Here we have 12 crystals that contain titanium, and we want the one whose formation energy is -0.7896 eV/atom, within 0.1000 eV/atom. We'll compute formation energy candidate by candidate with r2SCAN in VASP 6.6.1.

From earlier calculations we already know the mean nearest-neighbour distance for every candidate. The table lists them.

```
candidate,structure,mean nearest-neighbour distance (Å)
ZrTi3Si4,Pmc2_1,2.5084
TiMoC,P3m1,2.1185
Zr2TiTaSi4,Pmm2,2.6187
HfTiN2,Cm,2.1556
TiSiO4,I-4m2,1.7953
PbTiO3,I4/m,1.9186
Hf2TiNbO8,I-42m,1.9739
TiNi2O4,spinel,1.9051
Ti2Ni,I4/mcm,2.5270
HfTiSi2O8,Immm,1.8327
ZrTiSi2,Pmc2_1,2.5387
Ti7CoCu8,Pmm2,2.5278
```

Looking at earlier results for crystals that contain titanium, we see that a larger mean nearest-neighbour distance usually comes with a higher formation energy. That tells us where to look. First up is HfTiSi2O8: -3.1432 eV/atom. Since the result is below the target, we pick ZrTi3Si4 with its larger mean nearest-neighbour distance of 2.5084 Å. That gives -0.8218 eV/atom. So the search stops here: this crystal is the one, found after two runs.